Ti2N (rutile): the thickness of a film with (100) faces that gives a chosen surface energy

The question here is the thickness of a film with (100) faces at which the surface energy of Ti2N (rutile) comes to 2.524 J/m², within 0.010 J/m². It is answered by calculations with PET-OMat-S in UPET. Calculations can be done at 5, 9.9, 14.9 and 19.8 Å and at no other setting.

Starting at 5 Å, the result is 2.318 J/m².

A value that is too low at the outermost setting leaves a single direction open. The search therefore continues with 14.9 Å and obtains 2.552 J/m².

The target is bracketed by the runs at 5 Å and 14.9 Å. A run at 9.9 Å, in between, gives 2.524 J/m².

This agrees with 2.524 J/m² to within the tolerance, and the search is complete.